Which of 12 crystals of four elements has an elastic constant C12 of 76.7 GPa, within 5.0 GPa? We answer this by calculating the elastic constant C12 with SevenNet-l3i5+D3(BJ) in SevenNet, one candidate after the other.

Earlier calculations give the volume per atom of each candidate, listed in the table below.

<table>
<tr><th>candidate</th><th>structure</th><th>volume per atom (Å³)</th></tr>
<tr><td>InBiPCl</td><td>R3m</td><td>27.10</td></tr>
<tr><td>LiCd5O3F5</td><td>R3m</td><td>15.32</td></tr>
<tr><td>HfTiPb2O6</td><td>P4mm</td><td>13.53</td></tr>
<tr><td>Al6Cd4SO12</td><td>I-43m</td><td>15.26</td></tr>
<tr><td>Na2TaNbO6</td><td>R3</td><td>12.09</td></tr>
<tr><td>ScAlIn2O6</td><td>R3</td><td>11.38</td></tr>
<tr><td>TiSnPb2O6</td><td>P4mm</td><td>13.40</td></tr>
<tr><td>LaScNb2O8</td><td>I-4</td><td>12.63</td></tr>
<tr><td>GaInB2N4</td><td>P-42m</td><td>9.20</td></tr>
<tr><td>Sc2AlInO6</td><td>P-6m2</td><td>11.81</td></tr>
<tr><td>LaScAl2O6</td><td>P-3m1</td><td>11.78</td></tr>
<tr><td>Al2Ga6TeSe7</td><td>P3m1</td><td>25.33</td></tr>
</table>

The search is guided by a trend seen in earlier results for crystals of four elements. Those with a larger volume per atom mostly have a lower elastic constant C12. For the first candidate, LaScNb2O8, the calculation gives 134.0 GPa. Since the value is too high, we pick LiCd5O3F5, whose volume per atom is larger at 15.32 Å³. The calculation gives 62.6 GPa. The linear estimate from the last two results is a volume per atom of about 14.79 Å³. We take Al6Cd4SO12, the nearest candidate left with 15.26 Å³, and obtain 83.7 GPa. After three runs, the workflow stops without finding a suitable crystal. The earlier results and the search rule point to a volume per atom between 15.26 Å³ and 15.32 Å³. No candidate left to try lies in that interval, and the nearest value we obtained was 83.7 GPa, for Al6Cd4SO12.